Target density for Al2SbAs (P4/mmm): search over the strain along [110] under uniaxial stress

The density of Al2SbAs (P4/mmm) is to be brought to 5.081 g/cm³, within 0.007 g/cm³, by choice of the strain along [110] under uniaxial stress. Runs at several settings are calculated with TM in VASP. The runs are restricted to -1.2, 0, +1.2 and +2.4 %.

The first run is made at 0 %, and 5.102 g/cm³ is obtained. Because stretching a crystal usually lowers its density, a value that is too high indicates on which side the next setting should lie. The setting +2.4 % was taken and yielded 5.030 g/cm³. A straight line through the last two runs reaches the target at about +0.7 %. The nearest available setting, +1.2 %, gives 5.067 g/cm³. A setting that meets the tolerance was not found. The results at 0 % and +1.2 %, which are neighbours among the available settings, lie on either side of 5.081 g/cm³, and the one at +1.2 % is closest, with 5.067 g/cm³. By linear interpolation, 5.081 g/cm³ would be reached at about +0.7 %.

The runs are summarised below in the order in which they were made.

```
strain (%)	density (g/cm³)
0	5.102
2.4	5.030
1.2	5.067
```